At what share of Se replaced by Te does the lattice parameter a of HfSeS (single layer) come to 3.710 Å, give or take 0.005 Å? This search answers the question with PET-MAD-S 1.6 calculations run in UPET 0.3.1. Runs are available at 0, 25, 50, 75 and 100 % and at no other settings.

We begin at 100 % and obtain 3.818 Å. With the first run at a limit of the range and its value too high, the remaining choices all lie on one side. The run at 50 % yields 3.762 Å. A straight line through the last two runs reaches the target at about 4 %. The nearest available setting is 0 %, which gives 3.712 Å. With this result inside the tolerance, we stop after three runs.